**The electronic permittivity of Al2Ga2As3P (P-4m2) as a function of biaxial strain in the (001) plane**

To pin down the biaxial strain in the (001) plane at which Al2Ga2As3P (P-4m2) had an electronic permittivity of 9.357, within 0.008, a series of r2SCAN+D3(BJ)-ATM runs was made in the unnamed plane-wave code. The calculations started from structures that had already been relaxed with r2SCAN. Only a fixed set of settings was available for the simulations: -1, -0.5, 0, +0.5 and +1 %.

The search began at −0.5 %, which gave 9.315. Too low, and with only one point the direction was unknown. A second run at +0.5 % gave 9.398. A straight line through the last two runs reached the target at about +0.01 %. The nearest available setting was 0 %, which gave 9.353. That settled it. The result lay within the tolerance, and three runs had been enough.